Target: a volume per atom of 29.392 Å³ for CdBr2 (R-3m), within 0.020 Å³, set by strain along [11-20] under uniaxial stress. Runs use r2SCAN+D3(BJ) in VASP. The accessible settings are limited to 0, +1.5, +3 and +4.5 %.

At 0 %, the first result is 28.918 Å³. The current value is too low. It is known that stretching a crystal usually gives it more volume, so the search moves to +3 % and obtains 29.237 Å³. A linear estimate from the last two runs puts the target near +4.5 %. The closest setting available is +4.5 %, which gives 29.389 Å³. This meets the target within the tolerance, and no further runs are needed.